### Finding a target volume per atom among crystals that contain scandium

Which of these 11 crystals that contain scandium has a volume per atom of 20.6 Å³, within 0.5 Å³? Each candidate is calculated in turn, with PET-OMat-S in UPET 0.3.1.

Known beforehand: the mean atomic mass of every candidate.

| candidate | structure | mean atomic mass (u) |
|---|---|---|
| ScAlAsP | Pmn2_1 | 44 |
| ScNbFe4 | P-6m2 | 60 |
| ScInS2 | P6_3/mmc | 56 |
| MgSc | R-3m | 35 |
| ScAl2GaN4 | P3m1 | 28 |
| Sc4AlInN6 | C2/m | 34 |
| Sc3Al3In2N8 | Pm | 35 |
| ScAl2GaN4 | I-4 | 28 |
| Sc2ZrN3 | P-3m1 | 37 |
| YSc2Al3N6 | Cm | 29 |
| YScInN3 | P3m1 | 48 |

The choice rests on earlier results for crystals that contain scandium. In these, the mean atomic mass and the volume per atom mostly rise together.

For YSc2Al3N6, the first candidate, the calculation gives 10.7 Å³.

The result is below the target. So the next pick is ScAlAsP, with a higher mean atomic mass of 44 u. It gives 23.0 Å³.

The last result is too high. So a crystal with a lower mean atomic mass is next: Sc2ZrN3, with 37 u. It gives 11.7 Å³.

After three runs, no crystal was found. The wanted crystal should have a mean atomic mass from 37 u to 44 u. This follows from the results and from the rule that guided the search. None of the remaining candidates falls in that window. The nearest value came from ScAlAsP: 23.0 Å³.